This section records a search among 10 crystals of two elements for one with a density of 5.350 g/cm³, with a tolerance of 0.400 g/cm³. Candidates are calculated one after another with PBEsol using the unnamed plane-wave code.

The mean atomic mass of each candidate is already known and is listed below.

| candidate | structure | mean atomic mass (u) |
|---|---|---|
| ZrAu2 | I4/mmm | 161.7 |
| Ni7Cu | Fm-3m | 59.3 |
| TiAl | NiAs type | 37.4 |
| FeNi | C2/c | 57.3 |
| RuSe2 | rutile | 86.3 |
| Ag3Pd2 | P-3m1 | 107.3 |
| Te5Se3 | I4/mmm | 109.4 |
| Ta6C5 | C2/m | 104.2 |
| AgRh | P3m1 | 105.4 |
| TiSi | NiAs type | 38.0 |

The choice is guided by earlier results for crystals of two elements: within that group, those with a higher mean atomic mass mostly show a higher density.

The search starts with Ta6C5, which gives 14.663 g/cm³. The value is too high. A crystal with a lower mean atomic mass is taken next, TiAl (37.4 u), and gives 3.812 g/cm³. The last two results, taken on a straight line, point to a mean atomic mass of about 46.9 u. Of those still untried, TiSi (38.0 u) lies closest, and it gives 4.323 g/cm³. That falls short, so the next candidate is FeNi, with a higher mean atomic mass of 57.3 u. The calculation gives 8.799 g/cm³. The search ends here without a result. By the rule applied and the data gathered, the mean atomic mass of the wanted crystal ought to lie between 38.0 u and 57.3 u. No remaining candidate has a value in this window. The closest approach was 4.323 g/cm³, for TiSi.